For Pb4SeS3 (Pmmm), the share of S replaced by Te is sought at which the mean nearest-neighbour distance equals 3.0275 Å to within 0.0100 Å. The mean nearest-neighbour distance is calculated with r2SCAN using VASP 6.6.1. Calculations could be carried out only at the following settings: 0, 33.3, 66.7 and 100 %.

The first run, at 33.3 %, gave 3.0572 Å. The value exceeds the target, and one run alone does not indicate the direction. A second run at 100 % gave 3.1918 Å.

The result moved away from the target, so the setting was changed in the opposite direction, to 0 %. It gave 2.9935 Å. No available setting gives a result within the tolerance. The two settings on either side of the target of 3.0275 Å are 0 % and 33.3 %, and the closer of them is 33.3 %, which gave 3.0572 Å. Linear interpolation between their results indicates a setting of about 18 %.

The runs described above are listed below in the order in which they were carried out.

| share replaced (%) | mean nearest-neighbour distance (Å) |
|---|---|
| 33.3 | 3.0572 |
| 100 | 3.1918 |
| 0 | 2.9935 |